The goal is a volume per atom of 10.452 Å³ for Zr2HfTiO8 (P-42m), within 0.020 Å³. We vary the pressure and calculate each setting with PBEsol in VASP. We pick the answer from 0, 2.5, 5, 7.5 and 10 GPa, because those are the only settings we can run.

We begin with 0 GPa, which gives 10.684 Å³. With the value too high, we turn to 2.5 GPa, because pressure lowers the volume per atom. This run gives 10.571 Å³.

Fitting a straight line to the last two runs puts the target near 5.1 GPa. We take 5 GPa, the closest setting, which yields 10.463 Å³. That is close enough to the target of 10.452 Å³, and the search ends.